Problem: which of the 16 crystals that contain boron has a minimum direct gap of 1.9 eV, to within 0.2 eV? The minimum direct gap is calculated with G0W0@PBE in VASP, one candidate at a time. Structural relaxation had been carried out beforehand with PBE. The table gives the known mean atomic mass of each candidate.

| candidate | structure | mean atomic mass (u) |
|---|---|---|
| GaBP2 | R3m | 36 |
| AlB2N3 | Cmc2_1 | 15 |
| ZrAlAg2BO6 | R3m | 40 |
| LiBS2 | R3m | 20 |
| GaBO3 | R-3c | 26 |
| Al2GaBN4 | P3m1 | 24 |
| Al3BP2N2 | Pm | 23 |
| BN | wurtzite | 12 |
| Al2BN3 | Immm | 18 |
| ScBN2 | P3m1 | 21 |
| B2PN | R3m | 17 |
| Al3BN4 | Pm | 18 |
| AlB2N3 | Cm | 15 |
| BC2N | Pmm2 | 12 |
| InBN2 | R3m | 38 |
| Ga3BAs4 | P-43m | 65 |

For crystals that contain boron, earlier results show the minimum direct gap is mostly smaller where the mean atomic mass is higher. That points the way. We begin with GaBO3, which gives 6.1 eV. Too high. We therefore take ZrAlAg2BO6, whose mean atomic mass is higher (40 u), and obtain 2.0 eV. This crystal therefore meets the requirement, which ends the search.